# Candidates from crystals of space group P3m1 with a prescribed density

Which of 12 crystals of space group P3m1 has a density of 3.5 g/cm³ within 0.1 g/cm³? To answer this, candidates were calculated one after another using PBE+D3(BJ) as implemented in VASP 6.6.1.

The table below lists the candidates together with their mean atomic mass, which is known in advance.

| candidate | mean atomic mass (u) |
|---|---|
| Hf2TeSe3 | 120 |
| HfTa2SeS5 | 87 |
| TiSnTe4 | 113 |
| Sn4TeSe3S4 | 81 |
| Ga3InSeS3 | 62 |
| Bi3As3Te4Se2 | 127 |
| Ti2Te2SeS | 77 |
| MgZnAsCl | 50 |
| AgAuCl2 | 94 |
| Hf2Se3S | 104 |
| Nb2TeSe2S | 84 |
| ZnIn6GeN8 | 59 |

For crystals of space group P3m1, earlier calculations indicate that the density is mostly higher where the mean atomic mass is higher. This relation informed the order in which candidates were examined.

The first calculation, for HfTa2SeS5, yields a density of 7.2 g/cm³. Being above the target, this result points to a lower mean atomic mass. MgZnAsCl, with 50 u, was therefore calculated next and gives 3.5 g/cm³. Its value matches the target of 3.5 g/cm³ within the tolerance, so this is the crystal being looked for.